Matching a target mean nearest-neighbour distance in PbI2 (CdI2 type) through the biaxial strain in the (0001) plane

Which biaxial strain in the (0001) plane brings the mean nearest-neighbour distance of PbI2 (CdI2 type) to 3.2250 Å, give or take 0.0010 Å? The calculations below, done with SevenNet-l3i5+D3(BJ) in SevenNet, settle it. Runs were only possible at -3.6, -2.4, -1.2 and 0 %, so the answer is limited to those points.

A first run at 0 % yields 3.2396 Å. So far the result is too high, and stretching a crystal usually moves its atoms apart. That points to −2.4 %, and running it gave 3.2249 Å. With that, the target is met within tolerance and no further runs are needed.